The volume per atom of Al4CuRh (I422) should reach 15.43 Å³, within 0.01 Å³. The strain along [110] under uniaxial stress needed for this is found from PBE calculations in GPAW 26.7.0. Calculations are available only at the following settings: -2, -1, 0, +1 and +2 %.

The first run, at 0 %, gives 15.38 Å³. The value so far is too low. Since stretching a crystal usually gives it more volume, the next run uses +2 %, which gives 15.49 Å³.

A straight line through the last two runs reaches the target at about +0.9 %. The nearest available setting, +1 %, gives 15.43 Å³. With this value inside the tolerance, the search is complete after three runs.

The runs described above are listed below in the order in which they were made.

```
strain (%)  volume per atom (Å³)
0                          15.38
2                          15.49
1                          15.43
```